# Tuning the density of SiGe (P3m1) by pressure

For SiGe (P3m1), the pressure is adjusted until the density comes to 3.955 g/cm³, within 0.009 g/cm³. The density is calculated with PBEsol in GPAW. Runs are available only at 0, 1, 2 and 4 GPa.

Run one is at 4 GPa and gives 4.081 g/cm³. The last result was too high. The next setting was chosen on the side indicated by a known effect. That effect is that pressure raises the density. With 1 GPa, the value is 3.951 g/cm³. The target of 3.955 g/cm³ is reached within the tolerance. The search ends here after two runs. Interpolation between the runs puts an exact 3.955 g/cm³ at about 1.09 GPa.